We are looking for a crystal with an effective electron mass of 0.26 mₑ, within 0.01 mₑ, among 8 crystals of space group P4/nmm. The effective electron mass of each candidate is calculated with PBE+D3(BJ) in the unnamed code, one by one. We can start from earlier results, which give the following values of band gap for the candidates.

| candidate | band gap (eV) |
|---|---|
| SrO | 3.194 |
| BaO | 3.496 |
| MgZnSn2O4 | 1.400 |
| LaBiS2O | 0.878 |
| ZnSnO2 | 1.315 |
| PbO | 1.266 |
| BaSnF4 | 3.563 |
| SrIF | 4.388 |

For crystals of space group P4/nmm, earlier results show that band gap and effective electron mass tend to rise together: a larger band gap mostly means a larger effective electron mass. We use this to pick the next candidate.

First up is ZnSnO2, and its effective electron mass is 0.37 mₑ.

The result is above the target, so we turn to a crystal with a smaller band gap, namely LaBiS2O (0.878 eV), which gives 0.26 mₑ.

So this is the crystal we set out to find, and it took two runs to get there.